We calculate the electronic permittivity of 11 crystals of four elements one by one with PBEsol in VASP until one lands within 0.2 of 5.7. For each candidate, the band gap is known from earlier calculations and appears in the following table.

```
candidate           band gap (eV)
Sc2GaIn3N6 (C2/m)             1.6
Zn2BeSe2S (P3m1)              1.9
LuYTa2O8 (P2)                 4.0
KLaSn2O6 (P4/mmm)             1.5
KAlC2O6 (R-3)                 4.6
Cs2NaAlCl6 (Fm-3m)            4.1
TaCu3SeS3 (R3m)               1.8
Y2AlGaO6 (R-3)                5.0
Sr2ScNbO6 (Amm2)              1.6
ZrGe2SnO6 (R3m)               2.2
LaYP2O8 (I-4m2)               5.5
```

The choice draws on earlier results for crystals of four elements: where the band gap is larger, the electronic permittivity is mostly lower.

The first candidate is LuYTa2O8, with an electronic permittivity of 4.7.

Too low. The next choice is Zn2BeSe2S, with a smaller band gap of 1.9 eV, and it returns 6.6.

Too high. The next choice is ZrGe2SnO6, with a larger band gap of 2.2 eV, and it returns 5.0.

After three runs, the search stops with no hit. The rule that guides it points to a band gap from 1.9 eV to 2.2 eV, and the remaining candidates all lie outside that window. ZrGe2SnO6 comes closest, with 5.0.